## Finding the biaxial strain in the (0001) plane that gives ZnBe5Cd3Hg3S12 (P31m) a wanted minimum direct gap

At which biaxial strain in the (0001) plane does the minimum direct gap of ZnBe5Cd3Hg3S12 (P31m) reach 1.2 eV, within 0.1 eV? This is answered with GLLB-SC calculations in GPAW 26.7.0. Before these calculations, the structures had been relaxed with r2SCAN. Only the following settings can be run: -4.5, -3, -1.5 and 0 %.

At 0 % the result is 1.8 eV. Next run: −1.5 %, which gives 1.7 eV. It was chosen because the first run used a setting at one end of the range and gave too high a value, so all remaining candidates lie on one side. The last step went the right way but not far enough, so the next run is at −3 %, further on. It gives 1.5 eV. Drawing a straight line through the last two points puts the target near −5.3 %. We run at −4.5 %, the closest setting, and get 1.2 eV. With this, the target 1.2 eV is met within the tolerance. The search is complete.

For reference, here are the runs described above, listed in the order they were done.

<table>
<tr><th>strain (%)</th><th>minimum direct gap (eV)</th></tr>
<tr><td>0</td><td>1.8</td></tr>
<tr><td>−1.5</td><td>1.7</td></tr>
<tr><td>−3</td><td>1.5</td></tr>
<tr><td>−4.5</td><td>1.2</td></tr>
</table>